The task was to find, by calculation with rev-vdW-DF2 in VASP, the pressure at which Ge2BiSbTe5 (R3m) has a lattice parameter a of 4.216 Å within 0.009 Å. I should say that runs are possible at 0, 1.5, 3 and 6 GPa and at nothing in between.

At 0 GPa, the first calculation gave 4.262 Å. Up to now the value is too high. It is known that pressure usually shortens the lattice parameters. Following that, the search moves on to 3 GPa, where the result is 4.174 Å. Going by a straight line through the last two points, the target should be reached near 1.6 GPa. The nearest available setting, 1.5 GPa, gave 4.216 Å. This result is close enough to 4.216 Å, so no further runs are needed. The search took three runs in total.